Question: which of 15 crystals of three elements has a minimum direct gap of 1.57 eV, within 0.20 eV? The minimum direct gap is calculated for one candidate at a time with PBEsol0 in VASP 6.6.1. Before these calculations, all structures were relaxed using r2SCAN. Listed below is the mean atomic mass of each candidate, known in advance.

\begin{tabular}{lrr}
\hline
candidate & structure & mean atomic mass (u) \\
\hline
AlIn4As5 & R3m & 86.09 \\
BaTiO3 & Amm2 & 46.64 \\
ScTlSe2 & R-3m & 101.82 \\
TlBiSe2 & R-3m & 142.83 \\
Na4PbO3 & Cc & 43.39 \\
InCuTe2 & I-42d & 108.39 \\
GaIn3N4 & Pm & 58.78 \\
GaIn5As6 & P-4m2 & 91.11 \\
AlIn3N4 & P3m1 & 53.43 \\
ScInO3 & R-3 & 41.55 \\
GaInAs2 & P3m1 & 83.60 \\
B2SbAs & Cm & 54.58 \\
NaMgF3 & Pnma & 20.86 \\
AlInO3 & R-3 & 37.96 \\
LiCu7O4 & C2/m & 42.98 \\
\hline
\end{tabular}

Within crystals of three elements, the mean atomic mass and the minimum direct gap have tended to move in opposite directions: those with a higher mean atomic mass mostly have a smaller minimum direct gap. This informs the choice.

First up is BaTiO3, at 4.62 eV. Next, AlIn4As5, picked for its higher mean atomic mass of 86.09 u because the last value was too high. It returns 1.09 eV. The next choice follows a straight line through the last two results, which reaches the target at a mean atomic mass near 80.73 u. Nearest remaining is GaInAs2 (83.60 u), with 1.09 eV. Too low. Moving to a lower mean atomic mass, the next candidate is GaIn3N4 (58.78 u), which gives 1.70 eV. That matches the target of 1.57 eV, and the search ends after four runs.